**Picking one of the crystals that contain ruthenium by its density of states near the Fermi level**

Goal: find, among 11 crystals that contain ruthenium, one with a density of states near the Fermi level of 1.129 states/eV per atom (±0.040 states/eV per atom). Each candidate is calculated in turn with r2SCAN in VASP 6.6.1. Relaxation was done separately, with PBEsol. The table gives the mean atomic mass, known beforehand for all candidates.

| candidate | mean atomic mass (u) |
|---|---|
| MnCoRuSi (F-43m) | 61 |
| RhRu (P-3m1) | 102 |
| LiRuP (P-62m) | 46 |
| Al2NiRu (P4/mmm) | 53 |
| Sr2HfRuO6 (I4/m) | 55 |
| Al4Ni3Cu2Ru (P3m1) | 51 |
| RuO2 (P4_2/mnm) | 44 |
| ZrRuPb2O6 (I4/m) | 70 |
| Ru2SiGe (Pmc2_1) | 76 |
| NiIrRu2 (Pmm2) | 113 |
| CoRuMo4 (R-3m) | 91 |

Among crystals that contain ruthenium, those with a higher mean atomic mass have mostly had a higher density of states near the Fermi level in earlier results. That guides which candidate to try.

I started with Ru2SiGe. Its density of states near the Fermi level comes out as 0.666 states/eV per atom. As the value fell short of the target, RhRu, whose mean atomic mass is higher at 102 u, was calculated next and gave 0.966 states/eV per atom. Fell short. Next, NiIrRu2, whose mean atomic mass is higher at 113 u, gives 1.151 states/eV per atom. It matches 1.129 states/eV per atom, which ends the search after three runs.